Steering TaSnS4 (single layer) towards a target mean nearest-neighbour distance through the biaxial strain in its plane

We set out to find which biaxial strain in its plane gives TaSnS4 (single layer) a mean nearest-neighbour distance of 2.494 Å, within 0.001 Å, by calculating with PBE in CP2K. Only certain settings are open to the calculations here, namely -1.2, 0, +1.2 and +2.4 %.

At 0 %, the starting point, the result is 2.498 Å.

At this point the value is too high. It is well established that stretching a crystal usually moves its atoms apart, so −1.2 % is the sensible next step. It gives 2.493 Å.

That is within the tolerance, so the search stops here.